You want to know what strain along [001] under uniaxial stress brings the density of ZrTa2 (I4/mmm) to 13.04 g/cm³, give or take 0.01 g/cm³. I find out with EAM in LAMMPS. Keep in mind that the setup allows -3, -1.5, 0, +1.5 and +3 % and nothing else.

At +1.5 %, the first run comes out at 12.89 g/cm³. So far the value comes out too low. I choose 0 % next because stretching a crystal usually lowers its density, and it gives 12.93 g/cm³.

Going by a straight line through the last two points, the target lies at about -4.1 %. So I take -3 %, the nearest setting, which gives 13.04 g/cm³. It falls within the tolerance, which ends the search after three runs.